Calculations with r2SCAN, run in VASP 6.6.1, were set up to find the strain along [100] under uniaxial stress at which the band gap of K2PO3F (Pnma) reached 5.27 eV, give or take 0.01 eV. Only a fixed set of settings was available for the simulations: -1.2, 0, +1.2 and +2.4 %.

At 0 %, the starting point, the result was 5.35 eV. The first value was too high. Without knowing which way to move, we ran a second calculation at +1.2 %, which gave 5.31 eV. The last two runs, joined by a straight line, pointed to roughly +2.4 %. At +2.4 %, the closest setting on offer, the result was 5.27 eV. This matched 5.27 eV closely enough, and the search was complete.